The task is to find, among 16 crystals that contain indium, one whose band gap equals 1.53 eV to within 0.10 eV. Candidates are calculated one after another with GLLB-SC, using GPAW. The geometries were not optimised in these calculations but taken from an earlier relaxation with r2SCAN.

Each candidate's mean atomic mass is known from the outset and appears in the table below.

| candidate | structure | mean atomic mass (u) |
|---|---|---|
| InCl | CsCl type | 75.1 |
| Ba4NbInO8 | C2/m | 63.2 |
| ZnAlInO4 | Imma | 38.7 |
| NaInTe2 | I4/mcm | 98.3 |
| AlIn2Sb3 | P3m1 | 103.7 |
| Y3ScIn2N6 | Pmmm | 52.1 |
| InAlN2 | Pmn2_1 | 42.5 |
| InBr | Cmcm | 97.4 |
| Zn2GaIn3O8 | R-3m | 48.1 |
| Al3InN4 | Pm | 31.5 |
| Al3InN4 | P3m1 | 31.5 |
| AlInAs2 | I-42d | 72.9 |
| In2Se3 | I4_1md | 93.3 |
| In2O3 | C2/m | 55.5 |
| Ga3InN4 | I-42m | 47.5 |
| AlIn3As2P2 | Pmm2 | 72.9 |

Among crystals that contain indium, previous calculations indicate that a higher mean atomic mass usually goes with a smaller band gap. This trend informs which candidate to examine next.

The first calculation, for InAlN2, yields 2.18 eV.

The last result lies above the target, which points to a crystal with a higher mean atomic mass. In2O3, at 55.5 u, produces 2.75 eV.

With In2O3, the value moved in the wrong direction, a reminder that the mean atomic mass is only a rough guide. The search proceeds. With the value above the target, InCl is chosen for its higher mean atomic mass of 75.1 u. Its result is 2.28 eV.

Since the value is too high, the next candidate should have a higher mean atomic mass. In2Se3, with 93.3 u, gives 2.65 eV.

Contrary to expectation, In2Se3 lies further from the target. The mean atomic mass alone does not decide the outcome, and the search goes on. With the value above the target, AlIn2Sb3 is chosen for its higher mean atomic mass of 103.7 u. Its result is 0.52 eV.

The target should lie near a mean atomic mass of 98.8 u, by a straight line through the last two results. NaInTe2 has 98.3 u, the nearest value left. The calculation gives 1.51 eV.

This is the crystal the search was meant to find, and it took six runs to reach it.